Target: a volume per atom of 17.45 Å³, within 0.30 Å³. The candidates are 9 crystals that contain platinum. Their volume per atom is calculated one by one with PBE in GPAW.

The mean atomic mass of every candidate is already known. It is listed below.

```json
[
  {"candidate": "FeNi2Pt", "structure": "C2/m", "mean atomic mass (u)": 92.08},
  {"candidate": "HgPt5P", "structure": "P4/mmm", "mean atomic mass (u)": 172.42},
  {"candidate": "PtPb2", "structure": "P31m", "mean atomic mass (u)": 203.16},
  {"candidate": "AlInPt", "structure": "half-Heusler", "mean atomic mass (u)": 112.29},
  {"candidate": "Ti3Pt3SiGe2", "structure": "C222", "mean atomic mass (u)": 100.24},
  {"candidate": "CoCuPt2", "structure": "Pmmm", "mean atomic mass (u)": 128.16},
  {"candidate": "PdPtSi2", "structure": "P2_1/m", "mean atomic mass (u)": 89.42},
  {"candidate": "TlPt5As", "structure": "P4/mmm", "mean atomic mass (u)": 179.24},
  {"candidate": "PdPtSi", "structure": "half-Heusler", "mean atomic mass (u)": 109.86}
]
```

Earlier results cover crystals that contain platinum. In them, a larger volume per atom usually accompanies a higher mean atomic mass. That trend guides which candidate comes next.

First candidate: PdPtSi2. The calculation gives 15.27 Å³. The value falls short. A higher mean atomic mass should help. AlInPt has 112.29 u and gives 20.13 Å³. Linear estimate: the target lies at a mean atomic mass of about 99.68 u. Among those left, Ti3Pt3SiGe2 is closest, with 100.24 u. It gives 17.63 Å³. It matches the target of 17.45 Å³. The search stops after three runs.